Which of 9 crystals with the wurtzite structure has a density of 14.16 g/cm³, within 0.30 g/cm³? Calculations with vdW-DF-cx in VASP are run for one candidate at a time.

The mean atomic mass of each candidate needs no new calculation. It is given in the table below.

<table>
<tr><th>candidate</th><th>mean atomic mass (u)</th></tr>
<tr><td>BN</td><td>12.41</td></tr>
<tr><td>CdS</td><td>72.23</td></tr>
<tr><td>ZnO</td><td>40.69</td></tr>
<tr><td>SiGe</td><td>50.36</td></tr>
<tr><td>MgSe</td><td>51.64</td></tr>
<tr><td>HfN</td><td>96.25</td></tr>
<tr><td>AlAs</td><td>50.95</td></tr>
<tr><td>WN</td><td>98.92</td></tr>
<tr><td>ZnS</td><td>48.72</td></tr>
</table>

The choice among candidates rests on a trend seen earlier for crystals with the wurtzite structure. There, a higher density mostly accompanies a higher mean atomic mass.

1. ZnS is calculated first. The result is 4.15 g/cm³.
2. This result is too low. A crystal with a higher mean atomic mass is taken next. This is WN, with a mean atomic mass of 98.92 u, and it gives 14.11 g/cm³.

This is the crystal that was looked for. No further candidate needs to be examined.